We want to know at which strain along [010] under uniaxial stress the mean nearest-neighbour distance of Ta3AgW4 (Pm) comes to 2.742 Å, allowing 0.001 Å either way. PBE calculations in VASP will tell us. In this exercise, calculations are limited to -0.5, 0, +0.5 and +1 %.

Our first run is at 0 %. The result is 2.746 Å. Too high so far. Since one run says nothing about the direction, we add a run at +1 %. It gives 2.739 Å. Fitting a straight line through the last two runs gives about +0.57 % for the target. The next run is therefore at +0.5 %, the nearest available setting, and gives 2.742 Å. That meets the target of 2.742 Å within the tolerance, and the search ends.